The task is set for SnSe2 (CdI2 type). At which biaxial strain in the (0001) plane does its in-plane stress come to -3.0 GPa, within 0.3 GPa? Calculations with SevenNet-0+D3(BJ) in SevenNet are used to answer this. Only the settings -3, -1.5, +1.5 and +3 % are available for runs.

The search is started at +3 %. The result is 2.5 GPa. The present value is too high. The side to search is set by a known relation: more stretching needs more tensile stress. Accordingly -1.5 % is used. It yields -1.5 GPa. From a linear estimate, the target is expected near -3.2 %. So -3 % is used, as the closest setting. The result is -3.2 GPa. This is within the tolerance, and the search ends.